# Tuning the mean nearest-neighbour distance of GaInSb2 (P-4m2) by biaxial strain in the (110) plane

This search looks for the biaxial strain in the (110) plane that brings the mean nearest-neighbour distance of GaInSb2 (P-4m2) to 2.755 Å. A deviation of up to 0.002 Å is accepted. All runs use PBE in VASP. Calculations could be carried out at -4.5, -3, -1.5 and 0 % and at no other settings.

The first run, at −1.5 %, gives 2.740 Å. The value obtained so far is too low. Since stretching a crystal usually moves its atoms apart, the search moves to 0 %. This run gives 2.754 Å. The result falls within the tolerance. In total, the search took two runs.